Calculations with r2SCAN+D3(BJ)-ATM in the unnamed code serve to locate the strain along [001] under uniaxial stress at which LaRu4P12 (Im-3) reaches a uniaxial stress of 1.574 GPa, within 0.300 GPa. The available settings were limited to -1, -0.5, +0.5 and +1 %.

Starting at −1 %, the calculation gives −2.673 GPa.

With the value too low, the choice of the next setting follows from the fact that more stretching needs more tensile stress. It is +0.5 %, with a result of 1.370 GPa. With this value inside the tolerance, the search stops after two runs.